At which number of layers does the band gap of ZrSeS (P3m1) come to 1.09 eV, within 0.01 eV? Calculations with r2SCAN+D3(BJ) in GPAW 26.7.0 answer this. The accessible settings are limited to 1, 2, 3 and 5 layers.

Run 1 at 5 layers: 0.85 eV. First run at an extreme setting: value too low. Remaining settings are all on one side. Next run: 3 layers, result 0.94 eV. Correct direction, insufficient step. Next: 2 layers. Result: 0.99 eV. The last step went in the right direction but not far enough. The next run is at 1 layer, further on. It gives 1.09 eV. This satisfies the tolerance, so no further runs are needed. Total: four runs.

Runs described above, in the order in which they were made:

\begin{tabular}{lr}
\hline
layers & band gap (eV) \\
\hline
5 & 0.85 \\
3 & 0.94 \\
2 & 0.99 \\
1 & 1.09 \\
\hline
\end{tabular}